Which of the 16 crystals that contain silicon has an effective hole mass of 1.593 mₑ, within 0.060 mₑ? To answer this, candidates were calculated one after another with PBEsol in Quantum ESPRESSO. Earlier calculations provide the minimum direct gap of each candidate. These are collected in the following table.

| candidate | structure | minimum direct gap (eV) |
|---|---|---|
| Ge2SiN4 | R3m | 1.90 |
| MgSiAsP | I2_12_12_1 | 1.08 |
| CaCu2SiTe4 | I-42m | 1.17 |
| TiSi2C3 | I-4m2 | 0.75 |
| ZnSiAsP | Cc | 1.02 |
| HfCd4SiO8 | P2/m | 1.24 |
| Y3Si6N11 | P4bm | 3.05 |
| SiTe2 | I-42d | 1.18 |
| Si5GeN8 | Pm | 4.15 |
| HfSi4GeN8 | F-43m | 3.17 |
| ZnSiCS | R3m | 1.94 |
| Li4Ti2SiPbO10 | P-4m2 | 1.99 |
| Si4Ge | R3m | 1.22 |
| Si6GeC7 | R3m | 2.77 |
| Si2SnC3 | Cmc2_1 | 2.45 |
| ZnSiN2 | Pna2_1 | 3.62 |

The selection relied on a trend seen in earlier results for crystals that contain silicon, in which a larger minimum direct gap usually accompanies a larger effective hole mass.

1. TiSi2C3 was calculated first, with an effective hole mass of 0.713 mₑ.
2. Since the value was too low, Li4Ti2SiPbO10 was calculated next, its minimum direct gap of 1.99 eV being larger. The result was 1.615 mₑ.

This crystal thus satisfies the target of 1.593 mₑ and concludes the search.